This search looks for the biaxial strain in the (001) plane at which the volume per atom of PbTe (rock salt) equals 35.5 Å³ within 0.1 Å³. Each run is a PET-OMat-S calculation in UPET. The available settings are 0, +0.75, +1.5 and +2.25 %. I cannot run the calculation at any other value.

The run at +1.5 % comes first and gives 36.4 Å³.

The value so far is too high. Since stretching a crystal usually gives it more volume, I moved to 0 %, which gave 35.5 Å³. The search is complete after two runs, as the result falls within the tolerance.